## Screening crystals that contain nitrogen for a given band gap

A band gap of 3.864 eV, within 0.200 eV, is the target. The 11 candidates are crystals that contain nitrogen, and each is calculated individually with PBE0 in VASP. The crystal structures had been relaxed with PBE before these calculations.

The table below gives the known mean atomic mass for every candidate.

```
candidate          mean atomic mass (u)
Ge2SnN4 (P2_1/m)                     46
Sr3SbN (Pm-3m)                       80
SiGe5N8 (I-4)                        36
Si3N4 (P6_3/m)                       20
Si2PbN4 (I-42d)                      46
Ge2SiN4 (R3m)                        33
YScAlN3 (P3m1)                       34
YSc2InN4 (Cmmm)                      44
La3Si2N3O4 (Immm)                    48
YScN2 (P4/mmm)                       40
Al5BN6 (R32)                         19
```

Among crystals that contain nitrogen, a higher mean atomic mass mostly goes with a smaller band gap, as earlier results show. The search uses this to choose the next candidate.

Beginning with Si2PbN4, the calculated band gap is 2.773 eV. A result that is too low calls for a lower mean atomic mass. The candidate YScAlN3 has 34 u. It yields 2.085 eV. The rule of thumb fails for YScAlN3, whose result moved away from the target. The mean atomic mass does not determine everything. Being below the target, this calls for a candidate with a lower mean atomic mass. Al5BN6, at 19 u, gives 5.618 eV. A straight line through the last two results puts the target at a mean atomic mass of about 26 u. Of the crystals left, Si3N4 comes nearest (20 u) and gives 6.433 eV. The result for Si3N4 moved away from the target, against the rule of thumb. The mean atomic mass is therefore not all that counts. Since the result is too high, Ge2SiN4 is chosen next for its higher mean atomic mass of 33 u. It yields 3.869 eV. This value is within the tolerance. The search thus ends after five runs with this crystal.